The task is to find the pressure at which AlCo (CsCl type) has a density of 6.394 g/cm³, to within 0.010 g/cm³. The density is calculated with r2SCAN in GPAW 26.7.0. The available settings are 0, 3, 6 and 9 GPa, and no other values can be run.

The first run, at 0 GPa, gives 6.303 g/cm³.

It is known that pressure raises the density. Since the value so far is too low, this points the search toward 6 GPa, and that setting gives 6.482 g/cm³.

A linear estimate based on the last two runs gives about 3.1 GPa. Running at the nearest setting, 3 GPa, yields 6.395 g/cm³.

This meets the target of 6.394 g/cm³ within the tolerance, and the search ends.